At which biaxial strain in the (11-20) plane would the volume per atom of W4MoAs4C (P3m1) come to 14.680 Å³, within 0.010 Å³? We answered this with PET-MAD-S 1.6 runs in UPET. The search was limited to the settings for which runs were possible, namely -2.25, -1.5, -0.75 and 0 %.

At -1.5 %, the first result was 14.579 Å³.

-0.75 % came next and gave 14.677 Å³. It was chosen because the value had been too low and stretching a crystal usually gives it more volume. It was within the tolerance, so the search stopped there.